The aim is to find, among 13 films that contain arsenic, a crystal with a surface energy of 0.622 J/m², to within 0.020 J/m². Each candidate is calculated in turn with PBE in GPAW 26.7.0. For each candidate, the mean nearest-neighbour distance is already known from earlier calculations:

| candidate | crystal structure | film | mean nearest-neighbour distance (Å) |
|---|---|---|---|
| Ga2AsP(11-20) | R3m | 9.8 Å | 2.4083 |
| AgAs2(001) | Pnnm | 11.3 Å | 2.5351 |
| Li3As(11-20) | P6/mmm | 11.3 Å | 2.4672 |
| AlGa3Bi2As2(010) | Cm | 6.5 Å | 2.5636 |
| CdPb2As2(100) | Cmc2_1 | 6.7 Å | 2.7581 |
| TiInAs2(11-20) | P3m1 | 8.4 Å | 2.5769 |
| Al3Ga2SbAs4(11-20) | R3m | 8.3 Å | 2.4921 |
| Ga2InBiAs2(11-20) | P3m1 | 8.6 Å | 2.5912 |
| AlInAs2(11-20) | R3m | 6.3 Å | 2.5164 |
| Ba2ScAsC(11-20) | P-6m2 | 8.3 Å | 2.7501 |
| Ga2InAs3(010) | Imm2 | 12.5 Å | 2.5118 |
| Ga2BAs3(100) | Imm2 | 5.7 Å | 2.2188 |
| Ga3Sb2As(010) | Imm2 | 19.3 Å | 2.5630 |

For films that contain arsenic, earlier results show mean nearest-neighbour distance and surface energy mostly moving in opposite directions: a larger mean nearest-neighbour distance usually means a lower surface energy. I pick candidates accordingly. I start with AlGa3Bi2As2(010), which gives 0.416 J/m². Since the value falls short, I move to a smaller mean nearest-neighbour distance and choose Ga2AsP(11-20) (2.4083 Å). The result is 0.635 J/m². It matches the target of 0.622 J/m², and I stop after two runs.